The target is an in-plane stress of -1.5 GPa for Sn2SeS (Pmn2_1), with a tolerance of 0.2 GPa. Runs with rev-vdW-DF2 in VASP 6.6.1 are made at different values of the biaxial strain in the (010) plane until it is met. Calculations are available only at -3, -1.5, +1.5 and +3 %.

Starting at -3 %, the calculation returns -3.0 GPa.
Because more stretching needs more tensile stress, the search can respond to a value that is too low in a definite way. It continues with -1.5 %. That run gives -1.4 GPa.
This meets the target of -1.5 GPa within the tolerance. Two runs were needed in total.
Interpolation between the calculated points gives about -1.59 % for a value of exactly -1.5 GPa.